Picking one of the crystals of space group Cmmm that contain oxygen by its maximum zone-centre phonon frequency without LO shift

To find which of 14 crystals of space group Cmmm that contain oxygen had a maximum zone-centre phonon frequency without LO shift of 690 cm⁻¹ (tolerance 20 cm⁻¹), I calculated the maximum zone-centre phonon frequency without LO shift candidate by candidate using SevenNet 0.13.0 with SevenNet-0. Values of mean nearest-neighbour distance for all candidates were available from earlier calculations, as follows:

| candidate | mean nearest-neighbour distance (Å) |
|---|---|
| Bi4TeSO4 | 2.546 |
| HfGe2SnO8 | 1.951 |
| ZrHfO4 | 2.103 |
| MgTa2O6 | 1.967 |
| NbRuO4 | 2.024 |
| Ba3Ti2SnO9 | 2.180 |
| MoTe2O9 | 1.927 |
| SiSn2CO8 | 1.679 |
| NbAsO4 | 2.042 |
| La2Al3BiO9 | 2.052 |
| Te2SO9 | 1.798 |
| TaNbO4 | 2.025 |
| VBO4 | 1.729 |
| YNbO4 | 2.055 |

Among crystals of space group Cmmm that contain oxygen, earlier results showed mean nearest-neighbour distance and maximum zone-centre phonon frequency without LO shift mostly moving in opposite directions: a larger mean nearest-neighbour distance usually meant a lower maximum zone-centre phonon frequency without LO shift. This guided the choice.

The search began with SiSn2CO8, for which I got 2298 cm⁻¹. That was too high, so I took a crystal with a larger mean nearest-neighbour distance next: Bi4TeSO4, with a mean nearest-neighbour distance of 2.546 Å. It gave 439 cm⁻¹. That was too low, so I took a crystal with a smaller mean nearest-neighbour distance next: Ba3Ti2SnO9, with a mean nearest-neighbour distance of 2.180 Å. It gave 678 cm⁻¹. Since that was close enough to 690 cm⁻¹, this crystal was the one sought.